### Transverse strain of PtMo (Pmma) as a function of strain along [001] under uniaxial stress

Question: at which strain along [001] under uniaxial stress does the transverse strain of PtMo (Pmma) reach 0.16 %, within 0.03 %? Answered by calculations with MEAM in LAMMPS. Only the settings -1, -0.5, +0.5 and +1 % are available for calculation.

Run 1 (+1 %): −0.28 %. It is known that a crystal that is stretched in one direction usually shrinks across it. With the value too low, the search moves to −0.5 %, which gives 0.14 %. This is within the tolerance, and the search ends.